# Adjusting the biaxial strain in the (110) plane to set the volume per atom of GePb (zinc blende)

The aim was to find the biaxial strain in the (110) plane that brings the volume per atom of GePb (zinc blende) to 33.47 Å³, within a tolerance of 0.05 Å³, on the basis of PET-OMat-S calculations carried out in UPET. Runs can be carried out only at 0, +0.75, +1.5 and +2.25 %, with no intermediate settings.

The first run, at +0.75 %, gives 33.92 Å³. So far the value is too high. It is known that stretching a crystal usually gives it more volume, and the search therefore continues with 0 %, for which we obtain 33.50 Å³. This value is within the tolerance, so the search ends after two runs.